Target: a basal-plane lattice thermal conductivity at 300 K of 32.6 W/(m K), within 0.9 W/(m K), among 8 crystals that contain antimony. Candidates are run one by one with PBEsol in VASP. Known Debye temperature of the candidates, from earlier calculations, is listed below.

<table>
<tr><th>candidate</th><th>elastic Debye temperature (K)</th></tr>
<tr><td>Al2GaSb2As (I-4m2)</td><td>295.31</td></tr>
<tr><td>AlGa2In2Sb5 (I-4m2)</td><td>229.14</td></tr>
<tr><td>CsZnSb (P-6m2)</td><td>187.45</td></tr>
<tr><td>Ga2InSb2As (I-4m2)</td><td>239.84</td></tr>
<tr><td>Al3GaIn2Sb6 (P3m1)</td><td>236.28</td></tr>
<tr><td>Ga5In3Sb8 (I-4m2)</td><td>219.11</td></tr>
<tr><td>AlIn4Sb5 (R3m)</td><td>205.97</td></tr>
<tr><td>GaB2SbAs2 (I-4m2)</td><td>452.06</td></tr>
</table>

Guide for crystals that contain antimony, from earlier results: a higher Debye temperature mostly comes with a higher basal-plane lattice thermal conductivity at 300 K. Al3GaIn2Sb6 is run first and yields 11.9 W/(m K). Below the target. A higher Debye temperature is tried with Al2GaSb2As (295.31 K), which gives 23.7 W/(m K). Too low, so next is GaB2SbAs2, with its higher Debye temperature (452.06 K). It comes out at 66.6 W/(m K). Outcome: no match. The results and the search rule set a window for Debye temperature from 295.31 K to 452.06 K. No untried candidate lies in the window. The closest result was 23.7 W/(m K), for Al2GaSb2As.